The task is to find the strain along [010] under uniaxial stress giving ZrPtS4 (P2/m) a mean nearest-neighbour distance of 2.4448 Å, to within 0.0004 Å. Runs are done with PBE+D3(BJ) in VASP. At present, runs can be done only at -2, -1, 0, +1 and +2 %.

Run 1 at 0 % gives 2.4490 Å. So far the result is too high, and stretching a crystal usually moves its atoms apart. The search therefore moves to -2 %, giving 2.4447 Å. The result meets the target of 2.4448 Å within tolerance, and the search is complete.